**Search among crystals that contain aluminium for a wanted Young's modulus**

The question was which of 11 crystals that contain aluminium would give a Young's modulus of 65 GPa, with a tolerance of 5 GPa. Candidates were calculated one after the other with PET-OMat-S in UPET. We started from the formation energy of the candidates, which earlier calculations had already provided, as given below.

| candidate | structure | formation energy (eV/atom) |
|---|---|---|
| Al4SbAs2P | Cmmm | -0.15 |
| Al2TlP3 | I-4m2 | -0.33 |
| Al3Co2Ir | P4/mmm | -0.72 |
| AlGaH6 | Imma | 0.10 |
| Al2In3Sb3As2 | Imm2 | -0.17 |
| AlIn2AsP2 | P3m1 | -0.30 |
| Al2Ga2SbAsP2 | P-4 | -0.37 |
| Sc2AlAg5 | R-3m | -0.26 |
| Al3GaSb3P | R3m | -0.21 |
| Ti2NbAl5 | Pmm2 | -0.40 |
| AlGa4P4N | R3m | -0.39 |

Previous results for crystals that contain aluminium pointed to a lower Young's modulus in those with a higher formation energy, and this served as the guide for the search.

Al3GaSb3P was taken first, and its Young's modulus came out at 78 GPa. With the result too high, we chose Al2In3Sb3As2, whose formation energy of -0.17 eV/atom was higher. Its calculation gave 62 GPa. This was the crystal in question, found after two runs.